It was to be found which of 10 crystals that contain indium reaches a band gap of 0.43 eV, within 0.10 eV. For this, the candidates were calculated one at a time with AM05, using Quantum ESPRESSO 7.5. Before these calculations, the structures were relaxed with PBEsol.

For each candidate, the mean atomic mass, which was known beforehand, is given in the following table.

| candidate | mean atomic mass (u) |
|---|---|
| AlGa2InO6 (R3) | 37.72 |
| Al3InCd2O8 (Cm) | 39.18 |
| ScInO3 (P6_3/mmc) | 41.55 |
| VInO4 (Cmcm) | 38.29 |
| TaVIn2O8 (Amm2) | 49.13 |
| AlInSbAs (P3m1) | 84.62 |
| In4TeS3 (Pm) | 85.38 |
| Ga2InN3 (P-3m1) | 49.38 |
| In2SbAs (P3m1) | 106.58 |
| InTlS2 (P6_3/mmc) | 95.83 |

Among crystals that contain indium, earlier results indicate that the band gap is mostly smaller where the mean atomic mass is higher. This served as a guide in the search.

The search was started with InTlS2, which gave 0.18 eV. To bring the result up, In4TeS3 was taken next, as its mean atomic mass of 85.38 u is lower. It gave 0.46 eV. With this value the target of 0.43 eV is reached within the tolerance, and this crystal was taken as the answer after two runs.